The aim is to find, among 14 crystals of three elements, one with a formation energy of -2.788 eV/atom, within 0.100 eV/atom. Candidates are calculated one at a time with PBE+D3 in SIESTA.

From earlier calculations, the mean nearest-neighbour distance is known for every candidate:

<table>
<tr><th>candidate</th><th>mean nearest-neighbour distance (Å)</th></tr>
<tr><td>BaAg2S2 (P-3m1)</td><td>2.7569</td></tr>
<tr><td>MgZnSe2 (Cm)</td><td>2.5038</td></tr>
<tr><td>ZnCdSe2 (Pmc2_1)</td><td>2.4959</td></tr>
<tr><td>MgHgBr4 (P-4m2)</td><td>2.6147</td></tr>
<tr><td>CaMgF4 (Cmcm)</td><td>2.0534</td></tr>
<tr><td>GaInSb2 (Ima2)</td><td>2.7367</td></tr>
<tr><td>Al3As2P (Cmc2_1)</td><td>2.4165</td></tr>
<tr><td>Al3InAs4 (P-43m)</td><td>2.5087</td></tr>
<tr><td>RbNaO2 (Pmmn)</td><td>2.0815</td></tr>
<tr><td>ZnAl2O4 (spinel)</td><td>1.9350</td></tr>
<tr><td>MgZn4Se5 (R3m)</td><td>2.4815</td></tr>
<tr><td>SbSI (Pnma)</td><td>2.7495</td></tr>
<tr><td>Mg3Al2O6 (R3m)</td><td>1.9339</td></tr>
<tr><td>Ag2BrCl (P4/nmm)</td><td>2.7553</td></tr>
</table>

Earlier results for crystals of three elements show that those with a larger mean nearest-neighbour distance mostly have a higher formation energy, and this guides the choice.

The search begins with Al3As2P, which gives -0.543 eV/atom. Too high. Next comes Mg3Al2O6, whose mean nearest-neighbour distance is smaller at 1.9339 Å, and it gives -2.821 eV/atom. The search is complete, since this crystal's result is within the tolerance.